Using LC-ωPBE in VASP, I calculate the band gap of 12 crystals that contain silicon one at a time until one gives 7.16 eV within 0.10 eV. The crystal structures had been relaxed with r2SCAN before these calculations. Below, the candidates are listed with their known mean atomic mass.

```
candidate         structure  mean atomic mass (u)
HfSi3C4                Amm2                    39
SiPbO3     cubic perovskite                    57
SiC             zinc blende                    20
SiSn            zinc blende                    73
Sr2SiGeO6            P4/mmm                    37
ZrSi3C4                Amm2                    28
SiSe2                 I-42d                    62
Cu2SiSe3                 Cc                    65
SiTe2                 I-42d                    94
SrSiO3     cubic perovskite                    33
SiGe            zinc blende                    50
SiC                  P6_3mc                    20
```

For crystals that contain silicon, a higher mean atomic mass has mostly gone with a smaller band gap in earlier results, and this guided my choice. For Cu2SiSe3, the first candidate, I get 6.21 eV. To bring the value up, I pick SiGe, with a lower mean atomic mass (50 u), and get 5.30 eV. Contrary to the rule of thumb, SiGe took the value further from the target. The mean atomic mass clearly does not decide everything, and I go on. To bring the value up, I pick SiC (zinc blende), with a lower mean atomic mass (20 u), and get 7.13 eV. It matches the target of 7.16 eV, so the search ends with this crystal.